A search was made for the biaxial strain in the (001) plane that brought the volume per atom of AlIn3As2P2 (Pmm2) to 25.61 Å³, within 0.08 Å³, using calculations with PET-OMat-S in UPET. The calculations were restricted to -3, -1.5, 0, +1.5 and +3 %, and no other settings were available.

Starting at 0 %, the calculation gave a value of 26.36 Å³. The current value was too high, and because stretching a crystal usually gives it more volume, the search turned to the side this implied. At -3 % the result was 25.57 Å³. This met the target of 25.61 Å³ within the tolerance, and no further runs were made.